### A target shear modulus among crystals that contain sulfur

Here the search runs over 11 crystals that contain sulfur, seeking a shear modulus of 13.09 GPa within 1.00 GPa. We compute one candidate at a time, with rVV10 in the unnamed plane-wave code.

We already have the formation energy for each candidate from previous calculations:

<table>
<tr><th>candidate</th><th>formation energy (eV/atom)</th></tr>
<tr><td>NbMo3S8 (Imm2)</td><td>-1.0118</td></tr>
<tr><td>W3Te4S2 (P1)</td><td>-0.2619</td></tr>
<tr><td>ZnPbS2 (P6_3mc)</td><td>-0.6814</td></tr>
<tr><td>HgS (P3_221)</td><td>-0.2139</td></tr>
<tr><td>PtSnSe2S2 (P3m1)</td><td>-0.3845</td></tr>
<tr><td>WS2 (R3m)</td><td>-0.8997</td></tr>
<tr><td>TeH2C6S2I2 (P-1)</td><td>0.1892</td></tr>
<tr><td>C4S3F4 (P-1)</td><td>-0.5305</td></tr>
<tr><td>PtS2 (CdI2 type)</td><td>-0.4719</td></tr>
<tr><td>Nb2S3O (Pm)</td><td>-1.4629</td></tr>
<tr><td>ZrPt3S8 (P-3m1)</td><td>-0.7036</td></tr>
</table>

The choice is guided by what earlier results show for crystals that contain sulfur, namely that a higher formation energy mostly comes with a lower shear modulus. The search begins with NbMo3S8, which gives 32.50 GPa. To bring the value down, we pick W3Te4S2, whose formation energy of -0.2619 eV/atom is higher. This yields 24.21 GPa. That is too high, so next we take a crystal with a higher formation energy: TeH2C6S2I2, whose formation energy is 0.1892 eV/atom. It gives 6.32 GPa. Since this falls short, we choose a candidate with a lower formation energy, namely HgS (-0.2139 eV/atom). Its result is 13.29 GPa. This result is within the tolerance of the target value, so the search stops, having needed four runs.